Objective: a basal-plane lattice thermal conductivity at 300 K of 70 W/(m K) ± 1 W/(m K) for SiO2 (rutile), reached by adjusting the strain along [100] under uniaxial stress. Method: PBEsol, run in VASP. Only -3, -2, -1 and 0 % are available as settings for the runs.

A first run at 0 % gives a value of 65 W/(m K).

Setting -1 % was chosen next. The first run, at the end of the available range, had given a value below the target, which leaves only settings on one side. The run with -1 % gives 70 W/(m K).

The search ends here, since the result is close enough to the target. Total: two runs.